Among 13 crystals of four elements, we search for one whose minimum direct gap equals 0.520 eV to within 0.080 eV. Each candidate is calculated in turn with PBEsol in GPAW 26.7.0. For each candidate, the table below lists the volume per atom obtained in earlier calculations.

| candidate | volume per atom (Å³) |
|---|---|
| Sr2HfTiO6 (P4mm) | 13.00 |
| Cs2GePbBr6 (P4/mmm) | 36.80 |
| CaZnSeS (P3m1) | 25.96 |
| CaLi3GaTe4 (P-43m) | 29.24 |
| Al3Ga3As2P4 (Pmm2) | 21.35 |
| LaYAl2O6 (Fm-3m) | 10.42 |
| NaAlHg2S4 (I-42m) | 24.00 |
| Cd2HgSeS2 (P3m1) | 26.04 |
| HfMoPbO6 (F-43m) | 13.93 |
| LiGaTeS (R3m) | 24.82 |
| BaCaMg4Sb4 (P2/m) | 29.73 |
| GaInBi2O6 (P-6m2) | 14.39 |
| ScTaPb2O6 (P4/mmm) | 13.29 |

Earlier results give a useful pointer here: among crystals of four elements, those with a larger volume per atom tend, in most cases, to have a smaller minimum direct gap.

Starting with CaZnSeS, we obtain a minimum direct gap of 1.756 eV.

Being above the target, this result leads us to Cs2GePbBr6, which has a larger volume per atom of 36.80 Å³. The calculation returns 0.568 eV.

This crystal is therefore the one being looked for, and the search stops.